A target mean nearest-neighbour distance among crystals of space group P-6m2

The task is to find, among 10 crystals of space group P-6m2, a crystal whose mean nearest-neighbour distance is 2.4816 Å to within 0.0200 Å. I run MACE-MPA-0 calculations in MACE 0.3.16 for one candidate after another. The mean atomic mass of each candidate is already known and is listed below.

| candidate | mean atomic mass (u) |
|---|---|
| Zr4AlCdC2 | 66 |
| Nb4P2O | 64 |
| VRuN2 | 45 |
| Ta2NbWC4 | 86 |
| Ni3AgBi | 99 |
| InCoSn2 | 103 |
| Y2Te2Se | 102 |
| Al4AsPS3 | 34 |
| ZnIn2PbO6 | 60 |
| TiNbN2 | 42 |

Earlier results on crystals of space group P-6m2 link a higher mean atomic mass to a larger mean nearest-neighbour distance in most cases, and I rely on that when picking candidates.

I begin the search with TiNbN2 and obtain a mean nearest-neighbour distance of 2.1757 Å. The result lies below the target. Next I take Zr4AlCdC2, with a higher mean atomic mass of 66 u, and obtain 2.5061 Å. From the last two results, a straight line suggests a mean atomic mass near 64 u. I take Nb4P2O, the nearest of those left at 64 u, and obtain 2.2670 Å. My three runs did not turn up the crystal I was after. Judging by the results and by the rule that steered the search, its mean atomic mass ought to lie between 64 u and 66 u. I have no untried candidate there, so I stop. The best I found was Zr4AlCdC2, at 2.5061 Å.